## Target maximum zone-centre phonon frequency without LO shift of GaB2As3 (Imm2): determination of the required biaxial strain in the (001) plane

The biaxial strain in the (001) plane at which the maximum zone-centre phonon frequency without LO shift of GaB2As3 (Imm2) reaches 629.30 cm⁻¹ within 0.60 cm⁻¹ is sought. It is determined by PBE calculations with VASP. Runs are restricted to -0.5, 0, +0.5 and +1 %, and no other settings can be used.

A first run is made at +1 %, giving 616.49 cm⁻¹. A result below the target was obtained at the very first setting, which lay at one end of the range. Only one direction was therefore left open, and 0 % was run next, giving 625.15 cm⁻¹. From a straight line through the last two results, the target is expected at about -0.48 %. The run at -0.5 %, the nearest possible, gives 629.42 cm⁻¹. The target of 629.30 cm⁻¹ is thus met within the tolerance, and the search is concluded after three runs.

The table below gives every run described above, in the sequence in which the runs were carried out.

```
strain (%)  max. phonon at Γ, no LO shift (cm⁻¹)
1                                         616.49
0                                         625.15
-0.5                                      629.42
```